Finding the strain along [100] under uniaxial stress at which Pt2Si (I4/mmm) reaches a chosen density

Our question concerns Pt2Si (I4/mmm): for which strain along [100] under uniaxial stress is its density equal to 15.100 g/cm³, within a tolerance of 0.006 g/cm³? We answer it by calculation, using VASP with PBEsol. The available settings are limited to 0, +1.2, +2.4 and +3.6 %, and the answer must be sought among these.

To begin with, we try 0 %, and the result is 15.132 g/cm³. The value so far is too high. We know that stretching a crystal usually lowers its density, so the next setting to try is +2.4 %. It gives 15.056 g/cm³. The last two runs define a straight line, which crosses the target at approximately +1.0 %. At the nearest available setting, +1.2 %, we obtain 15.099 g/cm³. With this result the target is met within the tolerance. In total the search required three runs.